A chosen density sought among crystals of two elements

Sought among 12 crystals of two elements: a density of 4.2 g/cm³, within 0.1 g/cm³. Candidates are calculated one at a time with BLYP+D3 in GPAW. The candidates with their known mean atomic mass:

```
candidate,structure,mean atomic mass (u)
TaS2,P6_3/mmc,81.7
SnSe2,CdI2 type,92.2
ZnO,wurtzite,40.7
GaN,wurtzite,41.9
SiC,P6_3mc,20.0
CdSe,wurtzite,95.7
TiO2,P4_2/mnm,26.6
SnS2,CdI2 type,60.9
MgB2,P6/mmm,15.3
ZrSe2,CdI2 type,83.1
HfS2,CdI2 type,80.9
TaS2,CdI2 type,81.7
```

The search is guided by earlier results for crystals of two elements: where the mean atomic mass is higher, the density is mostly higher as well.

The first candidate, TaS2 (P6_3/mmc), gives 6.9 g/cm³.

The value is above the target, so the next candidate has a lower mean atomic mass. This is SiC (20.0 u), which gives 3.1 g/cm³.

Linear estimate: mean atomic mass of about 37.9 u. Closest remaining candidate ZnO (40.7 u) gives 5.5 g/cm³.

A straight line through the last two results gives a mean atomic mass of about 29.5 u. The nearest candidate left, TiO2 with 26.6 u, gives 4.1 g/cm³.

This crystal is the one looked for, and the search ends here.